This page records a search for the share of Cl replaced by Se that gives MgZnCl4 (P-4m2) a distance to the site's neighbours of 2.395 Å, within 0.003 Å. All runs were made with PET-OMat-S+D3(BJ) in UPET 0.3.1. Runs can be performed at the following settings only: 0, 3.12, 6.25 and 12.5 %.

First, 12.5 % is tried. This gives 2.405 Å. Too high a value was returned by the first run, made at an extreme setting. This left settings on a single side, of which 6.25 % was taken next. It gave 2.394 Å. The result lies close enough to the target, and no further runs are needed. In total, two runs were made. Between the runs, interpolation gives about 6.82 % for exactly 2.395 Å.